We look for the biaxial strain in the (100) plane that brings the maximum atomic spin moment of Nb2VWO8 (C2/m) to 1.420 μB. A deviation of 0.008 μB is allowed. The method is PBE, in the unnamed code. The available settings are -0.8, 0, +0.8 and +1.6 %, and no others.

Start at 0 %. The result is 1.470 μB. This is too high. One run does not show which way to go. So a second run is made at +1.6 %. It gives 1.569 μB. The last two runs give a straight line. It reaches the target at about -0.81 %. We run at -0.8 %, the nearest setting, and get 1.417 μB. This is within the tolerance of the target value. We stop here after three runs.